This search concerns NbCu3Se4 (P-43m): which biaxial strain in the (001) plane brings its minimum direct gap to 2.521 eV, within 0.020 eV? Each run is a calculation with HSE06 in PySCF. The crystal structures had been relaxed beforehand with a different method, PBEsol. Runs may be made at -4.5, -3, -1.5 and 0 %. No other settings are possible.

The first run, at 0 %, gives 2.623 eV. Since the first run was made at an extreme setting and returned a value that was too high, the search can continue in one direction only. The next run used -1.5 % and gave 2.534 eV. This value meets the tolerance, and no further runs are needed.